# Crystals of space group P3m1 screened for a given elastic constant C33

Which of 12 crystals of space group P3m1 has an elastic constant C33 of 120 GPa, within 10 GPa? Candidates were calculated one at a time with PBE in VASP 6.6.1.

Each candidate's mean nearest-neighbour distance, known from previous calculations, is shown in the table below.

```
candidate,mean nearest-neighbour distance (Å)
BaCd2TeC,2.6374
Nb2CO,2.0243
Al2GaSb2As,2.5877
AlIn5P6,2.5238
Cd2Hg2SeS3,2.5966
Si4SnC5,1.9087
In2SbAs,2.7342
AlRh,2.5021
MgCoO2,1.9811
Pb2SbBr,3.1280
Mg3Te2Se,2.7023
Ga3AlAs4,2.4845
```

The choice was guided by earlier results for crystals of space group P3m1, in which a larger mean nearest-neighbour distance mostly went with a lower elastic constant C33.

First, MgCoO2 was calculated: 179 GPa. Being too high, the result pointed to a larger mean nearest-neighbour distance. Nb2CO (2.0243 Å) was calculated next and gave 408 GPa. Against the rule of thumb, Nb2CO took the result further from the target. The mean nearest-neighbour distance was clearly not the only factor, and the search continued. Since the value exceeded the target, In2SbAs, with its larger mean nearest-neighbour distance of 2.7342 Å, was taken next, giving 85 GPa. Drawing a straight line through the last two results gave a mean nearest-neighbour distance of about 2.6573 Å. BaCd2TeC, at 2.6374 Å, was closest among those left and gave 84 GPa. With BaCd2TeC, the result moved away from the target despite its mean nearest-neighbour distance. The rule of thumb did not hold here, and the search went on. Since the value fell short of the target, AlIn5P6, with its smaller mean nearest-neighbour distance of 2.5238 Å, was taken next, giving 123 GPa. This was the crystal that was sought, and the search stopped after five runs.